For ZrGePb2N4 (Cm), which pressure gives an effective hole mass of 0.65 mₑ? Within 0.01 mₑ is close enough. Calculations with PBEsol in VASP will tell. Bear in mind that the runs are limited to 0, 5, 10, 15 and 20 GPa.

We start at 0 GPa. The result is 0.81 mₑ.

The first setting was the outermost one available. Its value was too high. So the remaining choices all lie on one side. We try 10 GPa next and obtain 0.65 mₑ.

The target is met, so the search finishes.